At what strain along [111] under uniaxial stress does the volume per atom of LiH (rock salt) reach 8.07 Å³, within 0.01 Å³? Calculations with PBE in VASP are used to answer this. Results can be obtained at -2, -1, 0, +1 and +2 % and at no other setting.

Starting at 0 %, one obtains 7.99 Å³. The value so far is too low. Since stretching a crystal usually gives it more volume, the next setting is +2 %, which gives 8.14 Å³. Linear estimation from the last two runs suggests +1.1 %. Taking the nearest available setting, +1 %, one obtains 8.07 Å³. The result meets the target within the tolerance, and the search stops here, after three runs.